# Target minimum direct gap among crystals of two elements

Task: find which of 13 crystals of two elements has a minimum direct gap of 1.583 eV, within 0.200 eV. The minimum direct gap is calculated for one candidate at a time with MS2 in VASP. Structure relaxation was done separately, with r2SCAN.

Known mean atomic mass for all candidates:

```
candidate    structure  mean atomic mass (u)
ZrO2          P4_2/mnm                    41
SiSn          wurtzite                    73
Y2O3              R-3c                    45
MgO           wurtzite                    20
ZnSe          wurtzite                    72
SnS2             I-42d                    61
Al2O3             C2/m                    20
In4Br7            R-3m                    93
TiO2              Pnma                    27
MgO        zinc blende                    20
Si7Ge              R3m                    34
CdSe          wurtzite                    96
SnO2            P3_221                    50
```

In earlier results on crystals of two elements, mean atomic masses and minimum direct gaps mostly move in opposite directions, a higher mean atomic mass going with a smaller minimum direct gap. The search relies on this.

First, SnO2 is calculated. Its minimum direct gap is 2.039 eV. To lower the result, SnS2 is tried, with a higher mean atomic mass of 61 u. It gives 2.432 eV. The step to SnS2 led away from the target, which shows that mean atomic mass is only a rough guide. The search proceeds. Next, with a higher mean atomic mass: SiSn (73 u), giving 0.641 eV. From a straight line through the last two runs, the target lies near a mean atomic mass of 67 u. ZnSe (72 u) is nearest among the rest and gives 1.707 eV. This crystal is the match, found after four runs.